### Searching crystals of space group R3m for a target density

I ask which of 9 crystals of space group R3m has a density of 5.51 g/cm³, within 0.20 g/cm³, and calculate the density one candidate at a time with rev-vdW-DF2 in Quantum ESPRESSO.

The mean atomic mass is already known for every candidate and is listed below.

| candidate | mean atomic mass (u) |
|---|---|
| Tl2GeI3Cl3 | 108 |
| WS2 | 83 |
| In2SeS | 85 |
| ScGaGe2Te5 | 100 |
| HfSi4Ge4C | 59 |
| WSe2 | 114 |
| BeSnTeC | 67 |
| MoTe2 | 117 |
| WTe2 | 146 |

Among crystals of space group R3m, a higher mean atomic mass has mostly gone with a higher density in earlier results, and I rely on this to choose among the candidates.

A first calculation for In2SeS yields 5.01 g/cm³.

Since the value is too low, the next candidate should have a higher mean atomic mass. I take Tl2GeI3Cl3 (108 u), which yields 5.47 g/cm³.

This crystal is the one sought, as its value is close enough to 5.51 g/cm³ to meet the tolerance.